Calculations with BLYP in VASP 6.6.1 are used, one candidate at a time, to find which of 9 crystals that contain gallium reaches a band gap of 3.02 eV, allowing 0.10 eV.

The following table gives, for each candidate, the mean nearest-neighbour distance obtained in earlier calculations.

| candidate | structure | mean nearest-neighbour distance (Å) |
|---|---|---|
| Al3GaO6 | R3 | 1.898 |
| LiGaC | half-Heusler | 2.189 |
| GaAs | zinc blende | 2.542 |
| Al2GaN3 | P-3m1 | 2.073 |
| Ca3Ga | Fm-3m | 3.441 |
| GaP | wurtzite | 2.423 |
| AlGaO3 | Cc | 1.813 |
| Ga4SbAs3 | P-43m | 2.584 |
| GaAlN2 | P3m1 | 1.936 |

The choice is guided by earlier results for crystals that contain gallium, in which the band gap mostly falls as the mean nearest-neighbour distance rises. Starting with GaAlN2, the calculation gives 2.60 eV. Since the result lies below the target, the next candidate should have a smaller mean nearest-neighbour distance. The crystal AlGaO3, with 1.813 Å, gives 2.96 eV. With this the result falls inside the tolerance, which identifies the crystal that was looked for.